We look for a maximum zone-centre phonon frequency without LO shift of 620.5 cm⁻¹, within 20.0 cm⁻¹, among 12 crystals of three elements, calculating one candidate at a time with SevenNet-0 in SevenNet 0.13.0.

For guidance we use the mean atomic mass, which is known for all candidates:

```
candidate     structure  mean atomic mass (u)
YAl3Te4            I422                    85
CeSeO      half-Heusler                    78
HfSiSe4           P-4m2                    87
Mn3Ni2Pt3          P4mm                   108
NbRuO4             Cmmm                    43
NaSnO3             P4mm                    38
Ti4C3N            Pm-3m                    30
ZrTa2Ga9           C2/m                    90
Ru2SiGe         Heusler                    76
Co6PdPt          P4/mmm                    82
HfVN2            P4/mmm                    64
YCrO3               R3c                    38
```

In earlier results for crystals of three elements, the maximum zone-centre phonon frequency without LO shift mostly falls as the mean atomic mass rises, so a higher mean atomic mass points to a lower maximum zone-centre phonon frequency without LO shift. This guides our choice. First comes Co6PdPt: 198.3 cm⁻¹. That is too low, so the next crystal should have a lower mean atomic mass: Ti4C3N, with 30 u. It gives 622.3 cm⁻¹. So this is the crystal we wanted, found after two runs.